Among 10 point defects in crystals that contain selenium, a crystal is sought whose change in volume per atom equals -1.39 %, within 0.20 %. Each candidate is calculated in turn with rev-vdW-DF2 in VASP. The following table lists the distance to the site's neighbours of each candidate, known from earlier calculations.

\begin{tabular}{lrrr}
\hline
candidate & crystal structure & defect & mean distance to neighbours (Å) \\
\hline
W2Mo2Te5Se3 & P3m1 & 16.7\% V & 2.5292 \\
MnSb2Se4 & C2/m & 25\% Ti & 2.6031 \\
Mo4Te2Se3S3 & P3m1 & 8.33\% Sb & 2.6610 \\
HfTeSe & P-6m2 & Ta-doped, cell of 24 atoms & 2.6472 \\
WMo3Te6Se2 & P-6m2 & Br-doped, cell of 36 atoms & 2.6781 \\
NbMoTe2Se2 & P-6m2 & Br-doped, cell of 24 atoms & 2.5977 \\
GeSb2Se4 & R3m & Cl-doped, cell of 28 atoms & 2.8805 \\
PdSeS & Pca2\_1 & 25\% P & 2.3784 \\
TiSnSeS3 & P3m1 & 16.7\% Bi & 3.0661 \\
Mo2Te3Se & P-6m2 & Cl-doped, cell of 36 atoms & 2.5588 \\
\hline
\end{tabular}

For point defects in crystals that contain selenium, earlier results indicate that the change in volume per atom is mostly larger where the distance to the site's neighbours is larger. This trend guides the choice.

The first candidate is Cl-doped Mo2Te3Se, with a calculated change in volume per atom of -0.38 %. Because the last result is too high, W2Mo2Te5Se3 with 16.7% V is chosen next for its smaller distance to the site's neighbours, 2.5292 Å. It yields -0.68 %. This is too high, so a crystal with a smaller distance to the site's neighbours comes next: PdSeS with 25% P, whose distance to the site's neighbours is 2.3784 Å. It gives -8.26 %. The search ended without a match. Based on the results gathered and the rule that guided the search, the wanted crystal was expected to have a distance to the site's neighbours between 2.3784 Å and 2.5292 Å, yet none of the untried candidates fell within that range. The closest result was that of W2Mo2Te5Se3 with 16.7% V, at -0.68 %.